Tuning the volume per atom of TiVCN (R3m) by strain along [1-100] under uniaxial stress

Question: at which strain along [1-100] under uniaxial stress does the volume per atom of TiVCN (R3m) reach 9.12 Å³, within 0.01 Å³? Answered by calculations with PBEsol in VASP. Restriction: the setting is limited to -2, -1, 0, +1 and +2 %.

At -2 %, the first run gives 8.98 Å³.

Result so far: too low. Known relation: stretching a crystal usually gives it more volume. Next setting accordingly: 0 %. Value: 9.08 Å³.

A straight line through the last two runs reaches the target at about +0.8 %. The nearest available setting is +1 %, which gives 9.13 Å³.

This is close enough to the target, and the search ends here after three runs.